The goal is to find, among 15 crystals of space group Pmm2, a crystal with a longitudinal speed of sound of 6.26 km/s. A deviation of 0.10 km/s is accepted. The longitudinal speed of sound of each candidate is computed separately with MACE-MPA-0 in MACE.

The candidates and their volumes per atom, known from earlier calculations, are shown in the table below.

| candidate | volume per atom (Å³) |
|---|---|
| Cd4Te2SeS | 32.16 |
| In3Au3Sb2 | 26.25 |
| Nb7MoN8 | 10.89 |
| TaNb3Sb4 | 21.52 |
| LiNbSO | 15.98 |
| Cu2AgSn | 16.18 |
| Zn4Te2SeS | 25.81 |
| ZrHf2VN4 | 11.29 |
| CsRbNa4B2O6 | 14.73 |
| Al4As3P | 22.66 |
| BaZr2SnO6 | 15.37 |
| Hg4Te2SeS | 33.02 |
| MnCoNi5Os | 11.71 |
| InCuSeS | 23.60 |
| MnFe2Ni6Pt3 | 12.62 |

The choice of candidates follows a trend seen in earlier results for crystals of space group Pmm2. In these, a larger volume per atom usually comes with a lower longitudinal speed of sound.

1. The calculation for InCuSeS comes first. It yields 4.09 km/s.
2. The target is higher than this result. A candidate with a smaller volume per atom is therefore chosen. MnFe2Ni6Pt3, at 12.62 Å³, gives 5.26 km/s.
3. This is too low. A crystal with a smaller volume per atom is next: Nb7MoN8, with 10.89 Å³. It gives 7.73 km/s.
4. A straight line through the last two results puts the target at a volume per atom of about 11.92 Å³. Of the crystals left, MnCoNi5Os comes nearest with 11.71 Å³, and it gives 5.70 km/s.
5. The result falls short of the target. So we choose ZrHf2VN4, whose volume per atom is smaller at 11.29 Å³. Its result is 6.32 km/s.

This is the crystal that was looked for. No further candidates need to be checked.